For PdSe2 (CdI2 type), the share of Se replaced by S is varied until the volume per atom comes to 17.38 Å³, within 0.10 Å³. The calculations use r2SCAN+D3(BJ) in the unnamed plane-wave code. The choice of setting is restricted to 0, 12.5, 50, 87.5 and 100 %.

At 12.5 %, the result is 19.43 Å³. Too high. To find the direction, a second run follows at 87.5 %, giving 17.68 Å³. Not yet far enough. The search continues to 100 %, where the result is 17.42 Å³. This is within the tolerance, and the search ends after three runs.